We look for the biaxial strain in the (001) plane that brings the strain normal to the plane of AuTe2I (Pmma) to -1.2 % within 0.2 %, calculating with PBE in CP2K. We can perform runs at -2.4, -1.2, +1.2 and +2.4 %, but at no other settings.

At -1.2 %, the starting point, the calculation gives 1.2 %.

The value so far is too high. Since a crystal that is stretched in a plane usually gets thinner across it, the next run moves to +1.2 %, which gives -1.1 %.

That is within the tolerance, and no further run is needed.